## Reaching a target lattice parameter a in Ga6In2As5N3 (Pm) by varying the share of Ga replaced by Al

Goal: a lattice parameter a of 6.245 Å for Ga6In2As5N3 (Pm), within 0.002 Å, by choosing the share of Ga replaced by Al. Method: PBEsol, run in the unnamed plane-wave code. Only the settings 0, 33.3, 66.7, 83.3 and 100 % are open to us.

First run: at 66.7 %, the result is 6.252 Å.

This value is too high. One run does not show which way to go. So a second run is made at 0 %, and it gives 6.264 Å.

The last step made things worse. Going to 83.3 % instead, on the other side, gives 6.245 Å.

The result is close enough to 6.245 Å. The search is complete after three runs.

All runs so far are collected below in the order in which they were carried out.

```
share replaced (%)  a (Å)
66.7                6.252
0                   6.264
83.3                6.245
```